Which biaxial strain in the (110) plane gives InAs (zinc blende) a density of 5.311 g/cm³? The tolerance is 0.010 g/cm³. Runs with PBE in VASP 6.6.1 settle this. Runs are available only at the following settings: 0, +1, +2 and +3 %.

Run one is at +3 %. It gives 5.099 g/cm³.

The result up to now is too low. The relevant fact is that stretching a crystal usually lowers its density. This points toward +1 %. At +1 % the value is 5.244 g/cm³.

By a linear estimate, the target lies near +0.1 %. The next run uses 0 %, which is nearest. It gives 5.313 g/cm³.

The tolerance is met. The search is complete after three runs.

Every run is listed in the table that follows. The rows keep the order in which the runs were made.

| strain (%) | density (g/cm³) |
|---|---|
| 3 | 5.099 |
| 1 | 5.244 |
| 0 | 5.313 |